### Adjusting the strain along [001] under uniaxial stress to reach a target uniaxial stress in NbInTe2O2 (P2_1)

We look for the strain along [001] under uniaxial stress at which NbInTe2O2 (P2_1) has a uniaxial stress of -0.8 GPa. A result within 0.1 GPa of this counts as a match. All runs use PBEsol in VASP 6.6.1. Only the following settings are open to us for calculations: -2, -1, +1 and +2 %. Any answer must come from one of these.

As a starting point we choose -2 %, and the calculation gives -1.5 GPa. At this point the result is too low. Here a basic fact helps us: more stretching needs more tensile stress. Following it, we choose +1 % for the next run and obtain 0.6 GPa. The last two runs define a straight line, and that line reaches the target near -1.0 %. The closest setting on offer is -1 %. It gives -0.8 GPa. We have reached -0.8 GPa within the tolerance, and the search ends here.